For KLaTi2O6 (Amm2), we look for the strain along [001] under uniaxial stress at which the uniaxial stress comes to 2.75 GPa within 0.30 GPa. All runs use PBE and are done in VASP. Runs can be done at -2, -1, +1 and +2 %, but not at any setting in between or beyond.

We start at +1 % and get 1.52 GPa.

So far the value is too low. Since more stretching needs more tensile stress, the next setting to try is +2 %, which gives 2.85 GPa.

That meets the target of 2.75 GPa. The search is complete after two runs.